At what biaxial strain in the (001) plane does AlGa2As2P (Imm2) have a density of 4.262 g/cm³, within 0.005 g/cm³? PBE runs in CP2K are used to find out. At -1, -0.5, 0, +0.5 and +1 % a run is possible, and at no other setting.

The first run, at 0 %, gives 4.214 g/cm³. The value so far is too low. Since stretching a crystal usually lowers its density, the next setting is -1 %. It gives 4.263 g/cm³. Close enough to 4.262 g/cm³. The search stops after two runs. For exactly 4.262 g/cm³, interpolation between runs gives about -0.980 %.